For PbO (P4/nmm), the share of Pb replaced by Sn giving a lattice parameter a of 3.93 Å within 0.01 Å is searched for, using r2SCAN+rVV10 as implemented in the unnamed code. The settings considered here are restricted to 0, 25, 50, 75 and 100 %.

An initial run is made at 50 % and results in 3.87 Å. The result falls short of the target. A second run, at 0 %, is needed to establish the direction, and it gives 3.98 Å. A linear estimate from the last two runs places the target near 23 %. The closest setting available is 25 %, and it yields 3.93 Å. The result is therefore sufficiently close to the target of 3.93 Å, and no further runs were needed.